The question is at what biaxial strain in the (111) plane the volume per atom of HgSe (zinc blende) reaches 29.186 Å³, to within 0.080 Å³. It is answered by calculations with r2SCAN in the unnamed plane-wave code. The set-up allows -2.4, -1.2, 0, +1.2 and +2.4 % only, so any answer has to come from one of these.

First run at -2.4 %: 28.798 Å³. Current result too low. Physically, stretching a crystal usually gives it more volume. That points towards 0 %, which returns 29.555 Å³. A straight line through the last two runs reaches the target at about -1.2 %. The nearest setting available is -1.2 %, which gives 29.177 Å³. That is near enough to 29.186 Å³. Search finished after three runs.